The task is to find the share of Bi replaced by Sb that brings the mean nearest-neighbour distance of MgBi2O6 (P4_2/mnm) to 2.082 Å within 0.005 Å. To this end, calculations were performed with r2SCAN+D3(BJ) in the unnamed code. Only the settings 0, 25, 50, 75 and 100 % are open to calculation in the present work.

The initial run was made at 75 % and produced 1.993 Å. To determine the direction of change, given that the value is too low, a second run was made at 25 %. It produced 2.037 Å. The last step went in the right direction but not far enough, so the next run was made further on, at 0 %. It gave 2.079 Å. The result is within the tolerance, so no further runs are required.